Finding the pressure that gives Sr2HfSnO6 (P4/mmm) a set lattice parameter c

The question is which pressure brings the lattice parameter c of Sr2HfSnO6 (P4/mmm) to 8.048 Å, within 0.010 Å. Each run uses PET-OMAD-S in UPET. Runs can be made at 0, 4, 8 and 16 GPa and at no other settings.

At 0 GPa, the result is 8.117 Å.

Because pressure usually shortens the lattice parameters, a value that is too high points to 4 GPa. That setting gives 8.055 Å. The result lies within tolerance, and the search is complete after two runs.